**Tuning the volume per atom of Hg4Te3Se (P-43m) by strain along [111] under uniaxial stress**

This entry determines, by SevenNet-0+D3(BJ) calculations in SevenNet 0.13.0, the strain along [111] under uniaxial stress at which Hg4Te3Se (P-43m) attains a volume per atom of 33.5 Å³ within 0.1 Å³. For this question I am restricted to runs at -3.6, -2.4, -1.2 and 0 %.

The first run, at 0 %, gives 33.9 Å³. I next try -1.2 %, because the current value is too high and stretching a crystal usually gives it more volume. The run gives 33.5 Å³. This meets the target of 33.5 Å³ within the tolerance, so no further run is needed.